This section searches 10 crystals that contain aluminium for one whose effective electron mass equals 0.167 mₑ, allowing a deviation of 0.020 mₑ. Each candidate is calculated separately in GPAW with PBEsol. Values of the minimum direct gap, obtained in earlier calculations, are available for all candidates and are given below.

| candidate | structure | minimum direct gap (eV) |
|---|---|---|
| LaAl2BiO6 | Fm-3m | 2.148 |
| SrZrAl2O6 | P4/mmm | 2.302 |
| Sc2AlInS6 | R3 | 1.447 |
| ZnAlGaSe4 | I-4 | 1.905 |
| Al2InSbP2 | I-4m2 | 0.906 |
| BaHfAl2O6 | R32 | 3.191 |
| Ga3AlAs4 | Pm | 0.671 |
| KHf2AlO6 | Amm2 | 3.462 |
| BaHfAl2O6 | P4/mmm | 2.466 |
| Sc3AlInN5 | Cm | 1.536 |

In selecting candidates, use is made of the observation, based on earlier results for crystals that contain aluminium, that a larger minimum direct gap is mostly associated with a larger effective electron mass.

For LaAl2BiO6, the first crystal considered, the effective electron mass comes out as 0.245 mₑ. The result is above the target, which points to a crystal with a smaller minimum direct gap. For ZnAlGaSe4, with a minimum direct gap of 1.905 eV, the value obtained is 0.157 mₑ. As this value is within the tolerance of the target, the search is concluded, and this crystal is the one sought.